We seek the share of S replaced by Se at which Sb2S3 (single layer) has an electron affinity of 4.337 eV, within 0.009 eV. The calculations use PBE in VASP. The search is limited to the settings 0, 50, 83.3 and 100 %.

The first run is at 100 %. It gives 4.447 eV. An extreme setting was tried first. The value there is too high. Only one direction is left open. Setting 50 % is run next. It yields 4.342 eV. This is within the tolerance. The search ends.